For PdPb4 (Ccce), the uniaxial stress is to be brought to 0.428 GPa, within 0.030 GPa, by choosing the strain along [010] under uniaxial stress. Calculations with PBEsol in VASP at different settings settle the question. Here the available settings are -1, -0.5, +0.5 and +1 %, and results exist for no others.

At -1 %, the first run gives a value of -0.273 GPa.
As the value we have is too low, we use the fact that more stretching needs more tensile stress to decide where to go next. This points to +0.5 %, for which the calculation gives 0.202 GPa.
A straight line through the last two runs reaches the target at about +1.21 %. The nearest available setting is +1 %, which gives 0.419 GPa.
With this result inside the tolerance, the search is finished.